# Finding the strain along [001] under uniaxial stress that gives PbTe (rock salt) the wanted volume per atom

At which strain along [001] under uniaxial stress does PbTe (rock salt) have a volume per atom of 33.80 Å³? We accept a deviation of 0.06 Å³. The calculations use PBEsol in VASP 6.6.1. Pick the setting from this list: -1.2, 0, +1.2 and +2.4 %. Other values cannot be run.

At 0 %, the first run gives 33.42 Å³.

With +1.2 % we get 33.80 Å³. We chose this setting because the last value was too low and stretching a crystal usually gives it more volume. We are close enough to 33.80 Å³ now, so we stop. In total we made two runs.